For Cr2GaAuO4 (C2/m) we search for the biaxial strain in the (001) plane that gives a mean nearest-neighbour distance of 2.0387 Å within 0.0020 Å. Each run is a SevenNet-0 calculation in SevenNet 0.13.0. Calculations can be done at -2, -1, 0, +1 and +2 %, and at no other setting.

At 0 % the result is 2.0280 Å.

The value so far is too low. Since stretching a crystal usually moves its atoms apart, the next setting to try is +1 %, which gives 2.0347 Å.

Fitting a straight line to the last two runs gives an estimate of about +1.6 %. We take +2 %, as close as we can get, and obtain 2.0423 Å.

Between the neighbouring settings +1 % and +2 % the result passes through 2.0387 Å, but neither run lands within the tolerance. The nearest is +2 % with 2.0423 Å. A straight line between the two results puts the crossing at about +1.5 %. No setting is found.

The table below collects every run mentioned so far, kept in the order it was carried out.

```
strain (%),mean nearest-neighbour distance (Å)
0,2.0280
1,2.0347
2,2.0423
```